The question here is which biaxial strain in the (0001) plane gives HfWN2 (P-6) a mean nearest-neighbour distance of 2.1015 Å, to within 0.0010 Å. Calculations with PET-MAD-S 1.6, run in UPET 0.3.1, are used to answer it. Calculations are available only at the following settings: 0, +0.75, +1.5 and +2.25 %.

Run 1 is made at +2.25 %. It gives 2.1198 Å. Because stretching a crystal usually moves its atoms apart, a result that is too high tells us which side to search next. The protocol takes +0.75 % and obtains 2.1019 Å. This value satisfies the tolerance, so the protocol stops at this point.